## On the thickness of a film with (100) faces required for a given density of states near the Fermi level of Ni4ReMo (C2/m)

The question considered here is which thickness of a film with (100) faces gives Ni4ReMo (C2/m) a density of states near the Fermi level of 2.2 states/eV per atom, to within 0.1 states/eV per atom. It is answered with PBE calculations carried out in VASP. The set of settings at which calculations were possible is limited to 3.8, 7.6, 11.5 and 15.3 Å.

The search begins at 11.5 Å, where the value obtained is 1.0 states/eV per atom. The value lies below the target. To establish the direction in which to proceed, a second run is made at 15.3 Å, with the result 0.9 states/eV per atom. The last step moved the value away from the target, so the next calculation is made on the other side, at 3.8 Å. It gives 2.2 states/eV per atom. This value meets the target of 2.2 states/eV per atom within the tolerance, so no further runs are required.